In this exercise, we search 11 crystals that contain phosphorus for one with a maximum zone-centre phonon frequency without LO shift of 534 cm⁻¹, to within 20 cm⁻¹. Each candidate is calculated separately with PET-MAD-S 1.6 in UPET. Earlier calculations give the mean nearest-neighbour distance of each candidate, listed in the table below.

| candidate | mean nearest-neighbour distance (Å) |
|---|---|
| B2PN (P-4m2) | 1.7450 |
| Al2InAsP2 (Imm2) | 2.4281 |
| HfMoP2 (Imm2) | 2.5069 |
| Al2PN (P3m1) | 2.0216 |
| Zr2Pb2P3Cl3 (P-6m2) | 2.7344 |
| AlIn5As2P4 (Cm) | 2.5088 |
| AlSb2AsP2 (P3m1) | 2.5083 |
| CsTi2PC (P4mm) | 2.4100 |
| K2Sn2SbP (P3m1) | 2.9850 |
| Ga5As4P (Imm2) | 2.4197 |
| InP (rock salt) | 2.7459 |

Earlier results for crystals that contain phosphorus show that those with a larger mean nearest-neighbour distance mostly have a lower maximum zone-centre phonon frequency without LO shift. We use this to guide the choice. We start with Al2PN. Its maximum zone-centre phonon frequency without LO shift is 667 cm⁻¹. We need a lower result, which points to a larger mean nearest-neighbour distance. CsTi2PC, with 2.4100 Å, gives 525 cm⁻¹. That is close enough to the target of 534 cm⁻¹, so the search ends with this crystal after two runs.